**Target density: a search among crystals of space group P4/mmm**

This workflow searches 13 crystals of space group P4/mmm for a density of 3.98 g/cm³, accepting results within 0.20 g/cm³. Each candidate is calculated in turn with PBEsol in VASP 6.6.1.

For all candidates, the mean atomic mass is available in advance:

| candidate | mean atomic mass (u) |
|---|---|
| BeI2 | 88 |
| MoSnO5 | 42 |
| TlAsF4 | 59 |
| LaYH6 | 29 |
| SrHfBr6 | 93 |
| ScIn | 80 |
| NbPb | 150 |
| MgTiF4 | 25 |
| LuMgH5 | 29 |
| TiAl5 | 30 |
| SnSiO4 | 35 |
| CdPbCl4 | 77 |
| Ti3Al5 | 35 |

The choice of candidate is guided by earlier results for crystals of space group P4/mmm: in these, the mean atomic mass and density mostly rise together, so a higher mean atomic mass points to a higher density. The search starts with LuMgH5. Its density comes out at 5.93 g/cm³. Too high. The next choice is MgTiF4, whose mean atomic mass of 25 u is lower, and it yields 3.90 g/cm³. This crystal meets the target of 3.98 g/cm³, which concludes the search after two runs.